For Ge4Sn (C2/m), the distance to the site's neighbours depends on share of Ge replaced by P. The aim is a value of 2.4713 Å, within 0.0040 Å. The calculations are done with PBE in the unnamed code. The settings at which a calculation may be performed are restricted to 0, 4.17, 6.25 and 12.5 %.

The first result is 2.5164 Å. It comes from the run at 6.25 %. The value is too high. With one run, the direction is open. A second run at 4.17 % yields 2.5222 Å. Wrong direction. The next setting is 12.5 %, on the opposite side. Its result is 2.4724 Å. The value is close enough to the target. No further runs are needed.